Among 12 crystals that contain titanium, one with a density of states near the Fermi level of 0.677 states/eV per atom to within 0.020 states/eV per atom is sought. Each candidate in turn is calculated with BLYP in Quantum ESPRESSO.

From earlier calculations, the mean nearest-neighbour distances of the candidates are as follows.

```
candidate,structure,mean nearest-neighbour distance (Å)
TiN,rock salt,2.149
TiIrSi2,P4/mmm,2.701
HfTi2CN2,P-3m1,2.196
TiMoN2,P6_3/mmc,2.181
TiB2,P6/mmm,1.976
TiNiSi2,P4/mmm,2.648
Ti2IrSi2,P4/mbm,2.508
TiPtSi2,P4/mmm,2.729
Li2TiAl,Heusler,2.713
TiMoN2,Pmm2,2.176
Ti2PtSi2,P4/mbm,2.497
TiC,rock salt,2.191
```

Earlier results for crystals that contain titanium show that those with a larger mean nearest-neighbour distance mostly have a higher density of states near the Fermi level. This relation guides the choice among the candidates.

The calculation for the first candidate, TiN, yields 0.458 states/eV per atom. Too low a result calls for a larger mean nearest-neighbour distance. The choice falls on Ti2PtSi2, whose mean nearest-neighbour distance is 2.497 Å, and it gives 0.694 states/eV per atom. The value matches 0.677 states/eV per atom within the tolerance, so this is the crystal sought.